11 crystals of three elements are candidates. Target Young's modulus: 363.1 GPa, within 10.0 GPa. Each is calculated in turn with PET-OMAD-S in UPET 0.3.1. Each candidate already has a calculated volume per atom, listed below.

| candidate | structure | volume per atom (Å³) |
|---|---|---|
| ZrTi4N5 | I4/m | 9.8 |
| PdPtSi2 | Pmn2_1 | 14.7 |
| Ti3GaC2 | P6_3/mmc | 12.2 |
| Ga4InP5 | Imm2 | 21.1 |
| NaHF2 | R-3m | 12.1 |
| ZnGeN2 | R3m | 11.5 |
| ScTi6Mo | P-6m2 | 17.0 |
| SnPbSe2 | R-3m | 27.4 |
| Mo2AsP | P-6m2 | 14.9 |
| CdSnSb2 | R3m | 34.3 |
| GaIn2Sb3 | I-4m2 | 32.5 |

In earlier results for crystals of three elements, the Young's modulus is mostly lower when the volume per atom is larger. This is used to pick candidates. PdPtSi2 first: 170.8 GPa. The result is too low, so ZrTi4N5 follows, its volume per atom smaller at 9.8 Å³. Result 366.2 GPa. It is within tolerance, so this is the crystal sought.